Which of these 13 crystals of space group R-3m that contain oxygen reaches a density of 4.9 g/cm³, within 0.1 g/cm³? Candidates are calculated singly with r2SCAN in VASP 6.6.1. Each candidate's mean atomic mass is available from the start:

\begin{tabular}{lr}
\hline
candidate & mean atomic mass (u) \\
\hline
NaBiO2 & 65.99 \\
Mg2GaIn3O8 & 42.20 \\
LuAgO2 & 78.71 \\
ZnSnO2 & 54.02 \\
Zn2AlGa3O8 & 35.35 \\
Tl2CdSe2O6 & 70.46 \\
Ba2HfNbO6 & 64.21 \\
NaFeO2 & 27.71 \\
K2MgC2O6 & 20.23 \\
KBiO2 & 70.02 \\
LiBiO2 & 61.98 \\
NbGaO2 & 48.66 \\
CuRhO2 & 49.61 \\
\hline
\end{tabular}

For crystals of space group R-3m that contain oxygen, earlier results show that those with a higher mean atomic mass mostly have a higher density, so the choice follows mean atomic mass. First, CuRhO2. Its density comes out as 7.0 g/cm³. Since the value is too high, NaFeO2 follows, its mean atomic mass being lower at 27.71 u. It yields 4.4 g/cm³. By a straight line through the last two points, the target needs a mean atomic mass near 31.92 u. Zn2AlGa3O8, with 35.35 u, is closest among the rest and yields 5.8 g/cm³. The results so far and the rule guiding the search place the mean atomic mass of the wanted crystal between 27.71 u and 35.35 u. No untried candidate lies in this range, so the search ends without a match. The closest result was that of NaFeO2, at 4.4 g/cm³.